Calculations with SevenNet-0 in SevenNet 0.13.0 determine the biaxial strain in the (001) plane at which the density of TiNbO4 (Cmmm) comes to 4.934 g/cm³, within 0.008 g/cm³. Runs are available only at 0, +1, +2 and +3 %.

At +1 %, the first result is 4.883 g/cm³.

It is known that stretching a crystal usually lowers its density. The value so far being too low, 0 % was chosen next and gave 4.935 g/cm³.

The value is close enough to the target, so no further run is needed. The search took two runs.

By interpolation, the value of exactly 4.934 g/cm³ corresponds to about +0.02 %.